Determination of the share of Si replaced by B at which SiSe2 (Ibam) attains a target lattice parameter c

The aim was to find the share of Si replaced by B for which the lattice parameter c of SiSe2 (Ibam) equals 5.73 Å to within 0.01 Å. To this end, PBE+D3(BJ) calculations were run with GPAW. Runs are available at 0, 8.33, 12.5 and 25 % only.

The first run, at 0 %, gave 5.84 Å. A value above the target was obtained in the first run, which used a setting at one end of the range. The search is therefore continued on the one remaining side, with 12.5 %. The result is 5.78 Å. According to a straight line through the last two runs, the target lies at about 22.9 %. The closest setting available, 25 %, gave 5.73 Å. The target of 5.73 Å is thus met within the tolerance, and the search is ended after three runs.